The question is at which share of Sn replaced by C the longitudinal speed of sound of Si2Sn (Cm) reaches 9.523 km/s, within 0.200 km/s. It is answered by PET-OMAD-S calculations in UPET. Runs may be carried out at 0, 25, 50, 75 and 100 %, and at no other settings.

A first run at 0 % gives 5.228 km/s. Too low a value was returned by the first run, made at an extreme setting. This left settings on a single side, of which 25 % was taken next. It gave 5.947 km/s. Since the last step was in the right direction but too small, 75 % is calculated next, yielding 8.187 km/s. The search is continued in the same direction, to 100 %. This gives 9.542 km/s. This result is accepted, as it falls within the tolerance of the target. The search required four runs.

The runs are summarised below in the order in which they were made.

```
share replaced (%)  longitudinal speed of sound (km/s)
0                                                5.228
25                                               5.947
75                                               8.187
100                                              9.542
```